## Finding the pressure that gives InCuSnO4 (Pmc2_1) its target lattice parameter c

At which pressure does the lattice parameter c of InCuSnO4 (Pmc2_1) come to 5.3366 Å, within 0.0030 Å? We answer this with r2SCAN runs in VASP 6.6.1. We can run the calculations only at 0, 2.5, 5, 7.5 and 10 GPa.

We begin with 0 GPa, which yields 5.3952 Å. The value so far is too high. Since pressure usually shortens the lattice parameters, the next run moves to 2.5 GPa, which gives 5.3762 Å. We fit a straight line to the last two runs, which hits the target near 7.7 GPa. The run at 7.5 GPa, closest to that, gives 5.3479 Å. A straight line through the last two runs reaches the target at about 9.5 GPa. The nearest available setting is 10 GPa, and it gives 5.3376 Å. The run at 10 GPa gives 5.3376 Å, which meets the target of 5.3366 Å. The search takes four runs.